Finding the biaxial strain in its plane that gives MoSeS (single layer) a chosen maximum zone-centre phonon frequency without LO shift

The task is to find the biaxial strain in its plane at which MoSeS (single layer) has a maximum zone-centre phonon frequency without LO shift of 431.2 cm⁻¹, to within 0.7 cm⁻¹. The calculations use vdW-DF-cx in SIESTA 5.4.2. Only the following settings are available for runs: 0, +1, +2 and +3 %.

Starting at 0 %, we find 435.6 cm⁻¹.

The result at the extreme setting exceeds the target, which leaves settings on a single side. Of these, +1 % is the next to run, and it returns 431.6 cm⁻¹.

Since this is within the tolerance, the search is finished after two runs.